Using PBEsol in Quantum ESPRESSO, I search for the pressure at which the elastic constant C11 of Mg2Si (antifluorite) equals 131.3 GPa, within 2.0 GPa. The settings at which I am able to carry out runs are 0, 2, 4 and 6 GPa.

I begin at 0 GPa, which gives 119.3 GPa. Since I began at an extreme setting and the value was too low, every remaining candidate lies on one side of it. I therefore move to 2 GPa and obtain 130.0 GPa. That meets the tolerance, and the search is complete.